At what share of Sn replaced by Ge is the volume per atom of HfNiSn (half-Heusler) 17.8 Å³, to within 0.1 Å³? We find out with PBEsol calculations in VASP. Runs are possible only at 0, 25, 50, 75 and 100 %.

The first run, at 75 %, gives 16.7 Å³. The value is too low. To learn which way it moves, we run at 50 % as well and obtain 17.2 Å³. The linear estimate from the last two runs is about 20 %. We run at 25 %, the closest available setting, and get 17.8 Å³. With this result inside the tolerance, the search ends. It takes three runs in all.